For Zr3HfO8 (P-4m2), we vary the strain along [001] under uniaxial stress until the band gap matches 4.002 eV within 0.010 eV. All runs use PBE in CP2K. The available settings are limited to -3, -2, -1 and 0 %.

A first run at 0 % gives a value of 4.081 eV.

Because the first run already sits at the end of the available range and its result is too high, the search continues on the one remaining side with -1 %, which yields 3.997 eV. This lies within the tolerance of the target, and the search ends here.